**Searching crystals that contain tin for a chosen elastic constant C13**

We look for a crystal among 12 crystals that contain tin whose elastic constant C13 is 33.69 GPa, within 3.00 GPa. The elastic constant C13 is calculated with PET-OMat-S, using UPET 0.3.1, for one candidate after the other.

For each candidate we already have the volume per atom from previous calculations:

| candidate | structure | volume per atom (Å³) |
|---|---|---|
| LaYCo6Sn4 | P6/mmm | 17.861 |
| Ge2SnPb3C2 | P3m1 | 25.273 |
| Si4Ge5Sn | I-4 | 23.253 |
| CdSnP2 | P3m1 | 26.590 |
| Mg4SnTeSe4 | R3m | 23.355 |
| Cd4SnSe5 | R-3m | 24.552 |
| Zr6GaSn | P-6m2 | 21.624 |
| Si14GeSn | P-4m2 | 21.380 |
| CoNiSiSn | P4mm | 14.078 |
| SiSnC2 | I-42d | 13.104 |
| Mg4SiSn3P8 | P3m1 | 24.673 |
| Al2Ni7Sn2 | P-6m2 | 13.531 |

In earlier results for crystals that contain tin, the volume per atom and the elastic constant C13 mostly move in opposite directions, so a larger volume per atom points to a lower elastic constant C13. This guides the choice.

We begin with LaYCo6Sn4. Its elastic constant C13 comes out as 75.57 GPa. Too high. The next choice is Mg4SiSn3P8, with a larger volume per atom of 24.673 Å³, and it yields 27.13 GPa. The linear estimate from the last two results is a volume per atom of about 23.750 Å³. The closest remaining candidate is Mg4SnTeSe4, with 23.355 Å³, and it yields 32.41 GPa. With a result this close to 33.69 GPa, this crystal is the answer, found after three runs.